### Finding the biaxial strain in the (0001) plane that gives GaInAsP (R3m) the wanted in-plane stress

I need the biaxial strain in the (0001) plane at which GaInAsP (R3m) has an in-plane stress of -1.02 GPa, with a tolerance of 0.20 GPa. To find it I ran PBE calculations in ABINIT 10.8.3 at several settings. I can run the calculation at -1.5, -0.75, +0.75 and +1.5 % and at no other setting.

My first setting was +0.75 %, which gives 0.95 GPa. Status: the value is too high. From physics, more stretching needs more tensile stress. I therefore ran -0.75 % next, which returned -1.02 GPa. That meets the target within tolerance. I ended the search after two runs.